## Determination of the share of Na replaced by Li that yields a prescribed lattice parameter c in NaNO2 (Imm2)

Calculations with PBEsol in ABINIT 10.8.3 are used to find the share of Na replaced by Li for which NaNO2 (Imm2) attains a lattice parameter c of 4.9824 Å, to within 0.0300 Å. The settings considered here are restricted to 0, 33.3, 66.7 and 100 %.

At 33.3 %, a value of 5.4099 Å is obtained.

As the value lies above the target and one run alone does not indicate the trend, 66.7 % is tried next, giving 5.2541 Å.

The last step went in the right direction but not far enough, so 100 % is tried next. It gives 4.9933 Å.

With this value, the target of 4.9824 Å is met within the tolerance, so the search was ended after three runs.

For reference, the runs discussed above are collected in the table below in the sequence in which they were carried out.

```json
[
  {"share replaced (%)": 33.3, "c (Å)": 5.4099},
  {"share replaced (%)": 66.7, "c (Å)": 5.2541},
  {"share replaced (%)": 100, "c (Å)": 4.9933}
]
```